Tuning the minimum optical phonon frequency of NiSe (NiAs type) by pressure

At which pressure does the minimum optical phonon frequency of NiSe (NiAs type) reach 114.7 cm⁻¹, within 0.9 cm⁻¹? We answer this with r2SCAN calculations in VASP. The choice of settings is limited to 0, 2.5, 5 and 7.5 GPa.

The first run, at 0 GPa, gives 101.2 cm⁻¹. The first result, taken at an end of the range, was too low. This leaves only one direction open. Running with 2.5 GPa gives 108.1 cm⁻¹.

Fitting a straight line to the last two results puts the target near 4.9 GPa. The run at 5 GPa, the nearest setting, gives 114.5 cm⁻¹. The value is close enough to the target, so the search ends after three runs.